This example asks at which biaxial strain in the (100) plane the band gap of Ga3AlAs4 (I-42m) equals 1.425 eV, to within 0.010 eV. We answer it by calculations in GPAW with HSE06@PBE. Before these calculations, the structures had been relaxed with another method, r2SCAN. Calculations are available only at the following settings: 0, +0.5, +1 and +1.5 %.

The search begins at 0 %, where the result is 1.587 eV. Since the first run already sat at one end of the range of settings and its value was too high, the remaining candidates all lie on one side of it. Of these, +1 % comes next, and it gives 1.425 eV. The result lies within the tolerance, so no further runs are needed.